Among 12 crystals of space group P-4m2, the search looks for one with a Debye temperature of 172.29 K, within 10.00 K. Each candidate is calculated separately with SevenNet-0 in SevenNet.

Earlier calculations give the mean nearest-neighbour distance of each candidate, listed below.

| candidate | mean nearest-neighbour distance (Å) |
|---|---|
| Zn2SO | 2.122 |
| GaInAs2 | 2.556 |
| Ni2CuAg3Sn2 | 2.753 |
| Al2AsP | 2.410 |
| InBN2 | 1.801 |
| ScInN2 | 2.132 |
| ZnGeAs2 | 2.480 |
| MgCdTe2 | 2.833 |
| YGaN2 | 2.101 |
| In2AsP | 2.604 |
| GaBP2 | 2.100 |
| FeCo3Ni3Pd | 2.489 |

The choice of candidate follows a trend from earlier results for crystals of space group P-4m2: where the mean nearest-neighbour distance is larger, the Debye temperature is mostly lower. The first candidate is In2AsP, with a Debye temperature of 230.68 K. Since the value is above the target, a crystal with a larger mean nearest-neighbour distance is chosen next. This is Ni2CuAg3Sn2, at 2.753 Å, and it gives 165.72 K. With this value inside the tolerance, the crystal is the one sought, and the workflow finishes after two runs.